**Choosing from single layers on the basis of electron affinity**

Which of 15 single layers has an electron affinity of 3.5 eV, within 0.1 eV? The electron affinity is calculated for one candidate at a time with MS2 in GPAW 26.7.0.

The band gap of each candidate is known from earlier calculations and is listed below.

```
candidate  band gap (eV)
PtS2                 2.1
SnSeS                1.4
SnS2                 2.1
GaN                  2.2
SnI2                 2.2
SnS                  1.7
SnO                  3.2
ZrS2                 1.5
PtSe2                1.5
MoS2                 1.7
WMoTe4               1.2
WMoSe4               1.5
GaInS2               2.4
PbS                  1.8
BN                   4.9
```

In earlier results for single layers, those with a larger band gap have mostly shown a smaller electron affinity. The search makes use of this. For ZrS2, the first candidate, the electron affinity comes out at 5.2 eV. The result exceeds the target. The next candidate is therefore SnO, whose band gap is larger at 3.2 eV, and it yields 2.6 eV. The straight line through the two most recent results meets the target at a band gap of about 2.6 eV. Nearest of the rest is GaInS2, at 2.4 eV, with a result of 4.2 eV. The band gap of the wanted crystal should lie between 2.4 eV and 3.2 eV, on the evidence of the results so far and the rule behind the search. No untried candidate is to be found there, so the search stopped after three runs. The nearest result was 4.2 eV, for GaInS2.